# Finding the biaxial strain in the (001) plane at which TiSi2C3 (I-4m2) reaches a target Poisson's ratio

Calculations with PBEsol in Quantum ESPRESSO were used to determine the biaxial strain in the (001) plane at which TiSi2C3 (I-4m2) attains a Poisson's ratio of 0.304, within 0.002. Within this study, runs can be made at 0, +1, +2 and +3 % and at no other setting.

A first calculation at 0 % results in 0.320.

+2 % was tried next, because the first run, made at the end of the range of settings, gave a value that was too high and left candidates on one side only. It gave 0.293.

At +1 %, the setting closest to the linear estimate of +1.2 %, the result is 0.305.

No further settings were tried, as this value falls within the tolerance. The search thus required three runs.